Goal: a minimum direct gap of 1.835 eV, within 0.100 eV, among 13 crystals that contain sulfur. One candidate per run, calculated with HSE06 in VASP. Before these calculations, each structure was relaxed with r2SCAN.

The mean atomic mass is available for all candidates beforehand:

```
candidate,structure,mean atomic mass (u)
GaS,Pnnm,50.89
MgS,NiAs type,28.18
Lu2BeP2S,P-6m2,75.49
GaAgHg2Se3S,Cm,105.97
AlAgS2,Amm2,49.74
Cd3TeS2,I-4m2,88.16
ScCuS2,P-4m2,43.16
Cd3Te2S,P3m1,104.08
Ca2SO,Pmma,32.05
Zn2Cd2TeS3,R3m,72.42
Ba2ZnWS6,Fm-3m,71.62
MgZn2CdS4,Cm,49.46
MgCu2SiSe3S,Cm,56.06
```

Earlier results for crystals that contain sulfur indicate that those with a higher mean atomic mass mostly have a smaller minimum direct gap, and the search uses this.

Run 1: Zn2Cd2TeS3, giving 0.518 eV. The result lies below the target, so the search moves to a lower mean atomic mass. ScCuS2, at 43.16 u, gives 3.102 eV. The last two results give a linear estimate of about 57.51 u for the mean atomic mass, so MgCu2SiSe3S, at 56.06 u, is next. It gives 2.237 eV. Too high. A candidate with a higher mean atomic mass is next, Ba2ZnWS6 (71.62 u), which gives 0.541 eV. After four runs, the search stops with no crystal found. The results and the guiding rule place the required mean atomic mass between 56.06 u and 71.62 u. None of the remaining candidates lies there, and the nearest value obtained is 2.237 eV, for MgCu2SiSe3S.